# A crystal with a target density of states near the Fermi level among crystals that contain germanium

A density of states near the Fermi level of 0.227 states/eV per atom, within 0.010 states/eV per atom, is the target. The 13 candidates are crystals that contain germanium, and each is calculated individually with LDA in Quantum ESPRESSO 7.5. The crystal structures had been relaxed with rev-vdW-DF2 before these calculations.

The candidates and their known mean atomic masses are listed below.

| candidate | structure | mean atomic mass (u) |
|---|---|---|
| Ga2Ge2S5 | P-3m1 | 49 |
| Si3Ge2C5 | R3m | 29 |
| Si4GeC3 | Pmm2 | 28 |
| GeSe | NiAs type | 76 |
| GeSn4C3 | R3m | 73 |
| Si4Ge2SnC3 | R3m | 41 |
| GeSnPbC | P3m1 | 103 |
| Ge2PbC3 | P3m1 | 65 |
| VGe2SbTe5 | P3m1 | 106 |
| HfSi4Ge2C3 | R3m | 47 |
| GePb4C3 | P3m1 | 117 |
| GePb2C2 | R3m | 102 |
| SnGeSiC | R3m | 58 |

For crystals that contain germanium, earlier results link mean atomic mass and density of states near the Fermi level. Those with a higher mean atomic mass mostly have a higher density of states near the Fermi level. This relation guides the choice.

1. The first calculation is for SnGeSiC. It yields a density of states near the Fermi level of 0.375 states/eV per atom.
2. The result is above the target. The next candidate, Si4GeC3, has a lower mean atomic mass of 28 u and gives 0.115 states/eV per atom.
3. A straight line through the last two results puts the target at a mean atomic mass of about 41 u. Of the crystals left, Si4Ge2SnC3 comes nearest (41 u) and gives 0.227 states/eV per atom.

The target was 0.227 states/eV per atom, and this result lies within the tolerance. This crystal is therefore the one that was sought.